Calculations with PBE in GPAW are carried out at several values of the thickness of a film with (11-20) faces until the surface energy of CoAg (R-3m) lies within 0.004 J/m² of 1.131 J/m². Runs can be performed only at 5.4, 6.8, 8.1 and 9.5 Å.

A first run at 6.8 Å gives 1.082 J/m². This is too low, and a single run cannot show which way to move, so a second run is made at 8.1 Å. It gives 1.060 J/m². The change moved away from the target, and 5.4 Å, in the opposite direction, is tried next, giving 1.129 J/m². That result lies within the tolerance, and the search is complete.